# The biaxial strain in the (001) plane at which SnO2 (rutile) reaches a target density

We look for the biaxial strain in the (001) plane that brings the density of SnO2 (rutile) to 7.548 g/cm³ within 0.020 g/cm³, calculating with LDA in CP2K. Within this protocol, a run can be made at each of -4.5, -3, -1.5 and 0 %, and at no setting outside this list.

The first run, at 0 %, gives 7.116 g/cm³. Because stretching a crystal usually lowers its density, a result that is too low tells us which side to search next. The protocol takes -3 % and obtains 7.399 g/cm³.

A straight line through the last two runs reaches the target at about -4.6 %. The nearest available setting is -4.5 %, which gives 7.537 g/cm³. The result lies close enough to the target of 7.548 g/cm³, and the search stops after three runs.